The aim is to find, among 13 crystals that contain germanium, a crystal with a mean nearest-neighbour distance of 2.6702 Å, allowing 0.0400 Å. Calculations with PBE in VASP are done for one candidate after another. The table below lists the mean atomic mass of each candidate, which is already known.

```
candidate    structure  mean atomic mass (u)
Co8Si7Ge            R3                 46.29
Ge2Bi2Te4S          Cm                122.85
Mg3In3SiGe          Pm                 64.76
Co2Ni2Si3Ge         Pm                 49.02
ZrGe3O8           C222                 36.43
ZrGe3O8             Pm                 36.43
Si5Ge2Sn           R3m                 50.55
Si2Ge5Sn            Cm                 67.25
Si5Ge2C3          Imm2                 32.17
Ge5Sn3C2          Imm2                 74.33
CdRh2Ge3          Fmm2                 89.35
GeSnO4           P-6m2                 42.56
ScVSiGe           P2_1                 49.15
```

For crystals that contain germanium, earlier results indicate that the mean nearest-neighbour distance is mostly larger where the mean atomic mass is higher. This relation helps in choosing which candidate to try.

1. The first candidate is ZrGe3O8 (C222), and its mean nearest-neighbour distance comes out as 1.9314 Å.
2. As the value is too low, the next candidate should have a higher mean atomic mass. For CdRh2Ge3, with 89.35 u, the calculation gives 2.6439 Å.

The value for CdRh2Ge3, 2.6439 Å, lies close enough to 2.6702 Å, which concludes the search after two runs.